**Locating a target volume per atom among crystals that contain molybdenum**

Among 16 crystals that contain molybdenum, one with a volume per atom of 16.08 Å³, within 0.70 Å³, is sought. The volume per atom is calculated for one candidate after another with PBE in the unnamed plane-wave code. Known values of the mean atomic mass are given for all candidates in the following table.

| candidate | structure | mean atomic mass (u) |
|---|---|---|
| Mo4N | P-43m | 79.56 |
| MoH6 | Fm-3m | 14.57 |
| KMo | CsCl type | 67.52 |
| Ta2Mo | rutile | 152.62 |
| ScMo3 | Cu3Au type | 83.20 |
| CuMo | WC type | 79.75 |
| WMo3Ge8 | P4/mmm | 87.73 |
| Al4W5Mo7 | P1 | 106.17 |
| CuMoH6 | P-6m2 | 20.69 |
| Mo5Si | Cmmm | 84.64 |
| Mo3H | R-3m | 72.21 |
| Zr3MoGe | P6/mmm | 88.45 |
| Mo2C3 | P4/mmm | 45.59 |
| Cr2MoSi6 | C222 | 40.94 |
| VMo3S8 | R-3m | 49.61 |
| MoH6 | F-43m | 14.57 |

Earlier results for crystals that contain molybdenum show that a higher mean atomic mass mostly goes with a larger volume per atom. This is used to guide the choice.

As the first candidate, Mo4N is calculated, and its volume per atom comes out as 14.92 Å³.

This is too low, so a crystal with a higher mean atomic mass is taken next: WMo3Ge8, with 87.73 u. It gives 15.39 Å³.

This crystal is therefore the one sought, and the search is ended.